Here the task is to find the biaxial strain in the (001) plane that brings the volume per atom of SiO2 (rutile) to 7.63 Å³, with a tolerance of 0.02 Å³. The runs are done with PBEsol in VASP. Runs are possible at -2, -1, 0, +1 and +2 %, and at no other settings.

At 0 % I obtain 7.87 Å³.

Since the value is too high and stretching a crystal usually gives it more volume, I shift to -2 %. The result there is 7.64 Å³.

The result lies within the tolerance of the target, so I am done after two runs.